**Which biaxial strain in the (001) plane gives NiCu2Sn (Cmcm) the wanted volume per atom?**

The aim is a volume per atom of 13.62 Å³ for NiCu2Sn (Cmcm), within 0.02 Å³, by changing the biaxial strain in the (001) plane. Each setting was calculated with PBEsol, using SIESTA 5.4.2. One thing to be aware of is that the setting cannot be varied freely. Runs are possible at -1, -0.5, 0, +0.5 and +1 % and at no other values.

I started at 0 %, which gives 13.46 Å³. The current result is too low, and stretching a crystal usually gives it more volume. Putting those two together, the next setting to try was +0.5 %. It gave 13.54 Å³.

The last two points, joined by a straight line, hit the target at about +1.00 %. The nearest setting to that is +1 %, which comes out at 13.62 Å³. That is close enough to 13.62 Å³, so no further runs were needed.